Among 12 films that contain scandium, one with a density of states near the Fermi level of 0.87 states/eV per atom, within 0.03 states/eV per atom, was to be found. Candidates were calculated one at a time with PBEsol in VASP 6.6.1. For each candidate the mean nearest-neighbour distance was known beforehand from earlier calculations, as shown in the following table.

| candidate | crystal structure | film | mean nearest-neighbour distance (Å) |
|---|---|---|---|
| Sc2CO(10-10) | R-3m | 5.6 Å | 2.08 |
| ScTaAl2(100) | Pmn2_1 | 7.6 Å | 2.73 |
| Mg2Sc9In(111) | – | 8 Å, Mg at the surface | 3.13 |
| MgSc2Ga2(100) | P4/mbm | 14.5 Å | 2.71 |
| MgScZnPt(110) | – | 9 Å, Mg at the surface | 2.72 |
| LiSc2Pt(110) | Heusler | 9.2 Å | 2.73 |
| ScTi2N3(010) | Immm | 8.6 Å | 2.06 |
| MgScAg2(110) | – | 10 Å, Mg at the surface | 2.85 |
| Sc2InS3(110) | – | 11 Å, In at the surface | 2.58 |
| ScAg(110) | CsCl type | 9.6 Å | 2.83 |
| MgScPtSi(10-10) | P6_3mc | 3.7 Å | 2.45 |
| ScN(001) | – | 11 Å, Sc at the surface | 2.19 |

For films that contain scandium, a larger mean nearest-neighbour distance has been found in earlier results to go mostly with a higher density of states near the Fermi level. The choice was guided by this. The first candidate taken was ScAg(110), and its density of states near the Fermi level came out as 1.08 states/eV per atom. The result exceeded the target, and MgSc2Ga2(100), whose mean nearest-neighbour distance was 2.71 Å, was chosen for its smaller mean nearest-neighbour distance. It gave 0.81 states/eV per atom. Too low, so the search moved to a larger mean nearest-neighbour distance, choosing ScTaAl2(100) at 2.73 Å. It gave 0.85 states/eV per atom. This crystal is therefore the one that was looked for, and the search was ended there.